This brief seeks the pressure that brings the lattice parameter c of GeSnS2O2 (Cmmm) to 3.36 Å within 0.01 Å, using PBE in VASP 6.6.1. The choice of setting is confined to 0, 4, 8, 12 and 16 GPa.

Starting at 0 GPa gives 3.40 Å. The value so far is too high. Since pressure usually shortens the lattice parameters, the next setting is 8 GPa, which gives 3.38 Å. A linear estimate from the last two runs puts the target near 16.0 GPa. The closest setting available, 16 GPa, gives 3.34 Å. From the last two runs, a linear estimate places the target at roughly 12.0 GPa. The run at 12 GPa, the nearest setting, yields 3.36 Å. This is within the tolerance, so the search ends.